Calculations with rigid-ion Morse in LAMMPS, carried out for one candidate at a time, are used to find which of 15 crystals that contain oxygen has a maximum zone-centre phonon frequency without LO shift of 691 cm⁻¹ within 20 cm⁻¹. Each candidate's bulk modulus has been determined in earlier calculations. The values are as follows.

| candidate | structure | bulk modulus (GPa) |
|---|---|---|
| MgZn5O6 | C2 | 146.07 |
| ZrO2 | I4_1/amd | 201.21 |
| Si2GeSnO8 | P2/m | 274.42 |
| Ba2SrO3 | P-3m1 | 62.62 |
| ZrSi2SnO8 | I-4m2 | 235.14 |
| SnO2 | I4_1/amd | 168.04 |
| Zr3GeO8 | Immm | 260.50 |
| BaFe2SnO6 | R3 | 147.64 |
| Mg3Zn4O7 | Imm2 | 137.78 |
| Mg4ZnO5 | C2/m | 172.26 |
| ZrGeO4 | Pmmm | 270.33 |
| Sc2O3 | R-3c | 207.76 |
| Ba4TiSnO8 | C2/m | 101.33 |
| Mg2Zn5O7 | R3m | 142.03 |
| TiSi2SnO8 | I-4m2 | 217.32 |

Earlier calculations on crystals that contain oxygen indicate that bulk modulus and maximum zone-centre phonon frequency without LO shift mostly rise together: a higher bulk modulus usually accompanies a higher maximum zone-centre phonon frequency without LO shift. The candidates are chosen accordingly.

The search begins with Sc2O3, whose maximum zone-centre phonon frequency without LO shift comes out as 755 cm⁻¹.

This is too high, so a crystal with a lower bulk modulus is taken next: ZrO2, whose bulk modulus is 201.21 GPa. It gives 885 cm⁻¹.

With ZrO2, the result moves away from the target, which shows that the bulk modulus is not all that counts. The search is continued. A result above the target calls for a crystal with a lower bulk modulus. The next candidate, Mg3Zn4O7 (137.78 GPa), gives 696 cm⁻¹.

The result matches the target of 691 cm⁻¹ within the tolerance, so this is the crystal that was looked for.